### Finding the biaxial strain in the (001) plane at which Ga2InAs3 (I-4m2) reaches a target density

For Ga2InAs3 (I-4m2), we look for the biaxial strain in the (001) plane that gives a density of 5.337 g/cm³ within 0.009 g/cm³. Each run is a calculation with PBEsol in VASP 6.6.1. Calculations can be carried out only at the following settings: -1.6, -0.8, 0, +0.8 and +1.6 %.

A first calculation is made at +0.8 %. The result is 5.374 g/cm³.

It is known that stretching a crystal usually lowers its density. With the present value too high, the search therefore continues with +1.6 %, and the result is 5.334 g/cm³. This agrees with the target of 5.337 g/cm³ within the tolerance, which concludes the search after two runs.